Which of 14 crystals that contain boron has a volume per atom of 9.602 Å³, to within 0.300 Å³? Each candidate is calculated in turn with PBEsol in VASP.

Known values of mean atomic mass for the candidates are as follows.

```
candidate           mean atomic mass (u)
K3Ta3B2O12 (P-62m)                  43.7
AlInB3N5 (Cm)                       24.4
AlB2BiO6 (C2)                       35.4
B3P2N (Cmc2_1)                      18.1
TaB2 (P6/mmm)                       67.5
AlB2 (P6/mmm)                       16.2
AlB4P5 (Cm)                         22.5
Fe2CoPdB2 (Pma2)                    49.8
In2WB2 (Imm2)                       87.0
TaGe2B (P3m1)                       84.3
LiAgB2C2 (P-3m1)                    26.7
YCo2B2 (I4/mmm)                     45.7
GaInB2N4 (P2/m)                     32.8
GaB3P2N2 (P3m1)                     24.0
```

In earlier results for crystals that contain boron, those with a higher mean atomic mass have mostly had a larger volume per atom. This trend, which holds for crystals that contain boron, is used to guide the choice. YCo2B2 is tried first and gives 11.418 Å³. Since this lies above the target, the next candidate is GaInB2N4, with a lower mean atomic mass of 32.8 u. It gives 11.194 Å³. The value is above the target. The next candidate has a lower mean atomic mass: B3P2N, at 18.1 u, which gives 9.443 Å³. This is the crystal being sought, so the search ends here.